## Tuning the volume per atom of La2O3 (P-3m1) by pressure

At which pressure does the volume per atom of La2O3 (P-3m1) reach 15.047 Å³, within 0.050 Å³? PBEsol calculations in Quantum ESPRESSO answer this. Runs can be done only at 0, 2, 4, 6 and 8 GPa.

The first run, at 0 GPa, gives 16.006 Å³. The current result is too high. Because pressure lowers the volume per atom, the step goes to 4 GPa. It gives 15.501 Å³.

The linear estimate from the last two runs is about 7.6 GPa, so the next run is at 8 GPa, the closest available setting: 15.053 Å³. The result is close enough to 15.047 Å³, and the search ends here.